The question is at which biaxial strain in the (0001) plane the volume per atom of Sr2TlAsI2 (P-6m2) reaches 38.310 Å³, within 0.050 Å³, and PET-MAD-S 1.6 calculations in UPET are used to find it. The choice is restricted to 0, +0.75, +1.5 and +2.25 %, since those are the only settings at which runs can be made.

Starting at 0 %, the calculation yields 37.929 Å³. Because stretching a crystal usually gives it more volume, a result that is too low points toward +0.75 %. Running that setting gives 38.305 Å³. That meets the target within the tolerance, so we can stop here.